Which strain along [100] under uniaxial stress gives Ti3GeO8 (C2) the wanted minimum direct gap

Here is how I found the strain along [100] under uniaxial stress at which Ti3GeO8 (C2) has a minimum direct gap of 3.703 eV, to within 0.006 eV. All runs were done with PBE in Quantum ESPRESSO. I should add that the structures used here had already been relaxed with PBEsol. I should add that I can only run the calculations at -3.6, -2.4, -1.2 and 0 % and at nothing in between.

I started at 0 % and got 3.658 eV. Since the starting run sat at the extreme end of the range and its result was already too low, the search could only move the other way. I tried -2.4 % next and got 3.739 eV. A straight line through the last two runs reaches the target at about -1.3 %, and the nearest setting available is -1.2 %, which gave 3.701 eV. Since this lies within the tolerance, the search was complete after three runs.